## Density of ZnAlAuO4 (R3m) as a function of pressure

The aim is to find the pressure at which the density of ZnAlAuO4 (R3m) reaches 7.7 g/cm³, within 0.1 g/cm³. This is determined from PBEsol calculations in VASP 6.6.1. No runs can be made at settings other than 0, 4, 8 and 16 GPa.

At 0 GPa, the first calculation gives 7.4 g/cm³. The last result is too low. Given that pressure raises the density, the search moves to 8 GPa. This setting yields 7.7 g/cm³. This is within the tolerance, and the search ends here.